Our aim was to locate the biaxial strain in the (0001) plane at which MoSeS (P-3m1) has a band gap of 0.550 eV, allowing a deviation of 0.005 eV, and we did this through a series of revPBE calculations in GPAW. Before these calculations, the crystal structures had been relaxed with PBE+D3(BJ). Only the settings 0, +1.2, +2.4 and +3.6 % were available for runs, and no values between them have been computed.

We began at 0 % and obtained 0.583 eV. After the first run, made at an extreme of the range, came out too high, the direction of the search was fixed, and the following run at +1.2 % produced 0.559 eV. Because the last step was too short, we took the next one further in the same direction, to +2.4 %, and obtained 0.534 eV. The search ended without a setting that meets the tolerance. The target of 0.550 eV lies between the results for the neighbouring settings +1.2 % and +2.4 %, but neither comes close enough, and the nearer of the two is +1.2 % with 0.559 eV. A straight line between the two results reaches the target at about +1.6 %.